We seek the strain along [110] under uniaxial stress at which LaCuSO (P4/nmm) attains a volume per atom of 16.307 Å³, within 0.010 Å³, using WC calculations in SIESTA. Calculations are, however, available only at -3, -1.5, 0, +1.5 and +3 %, so the answer must be drawn from these settings alone.

A first calculation at +3 % produces 16.569 Å³. +1.5 % is the setting taken next. The reasoning is straightforward: the value is at present too high, and stretching a crystal usually gives it more volume. At +1.5 % the calculation gives 16.485 Å³. On a linear estimate, the target should be met at approximately −1.7 %. The closest setting on offer is −1.5 %, and there the result is 16.332 Å³. Continuing in the same direction to −3 %, one obtains 16.265 Å³. No setting meets the requirement. The target of 16.307 Å³ lies between the results for −3 % and −1.5 %, which are neighbouring settings, but neither result is within the tolerance. The closer of the two is −1.5 %, with 16.332 Å³. Linear interpolation between them reaches the target at about −2.1 %.